## Matching a wanted effective electron mass within crystals of space group Fm-3m

The task is to find, among 12 crystals of space group Fm-3m, one with an effective electron mass of 0.336 mₑ (within 0.010 mₑ). Candidates are calculated one by one using PBE in CP2K. The geometries used here had been relaxed with r2SCAN first. For reference, the table below gives the minimum direct gap of the candidates, taken from earlier calculations.

```
candidate  minimum direct gap (eV)
ZrHfPb2O6                    2.410
Ba2HfTiO6                    2.374
Ca2ZrHfO6                    3.499
Ba2ZrTiO6                    2.288
Mg2ZrHfO6                    0.730
Sr2ZrHfO6                    3.513
Ba2MgTeO6                    2.060
Ba2ZrHfO6                    3.320
HfTiGe2O6                    1.749
Rb2KInF6                     5.584
Sr2TiPbO6                    1.977
Ba2ZrPbO6                    2.363
```

We can use a trend seen before in crystals of space group Fm-3m: a larger minimum direct gap mostly comes with a larger effective electron mass. It points to the next candidate. The search opens with Rb2KInF6, whose effective electron mass is 0.561 mₑ. Since the result is too high, we turn to Sr2ZrHfO6, which has a smaller minimum direct gap (3.513 eV). It gives 0.482 mₑ. The result is too high. We move to Ba2MgTeO6, whose minimum direct gap is smaller at 2.060 eV, and get 0.336 mₑ. This is the one. No further candidates are needed.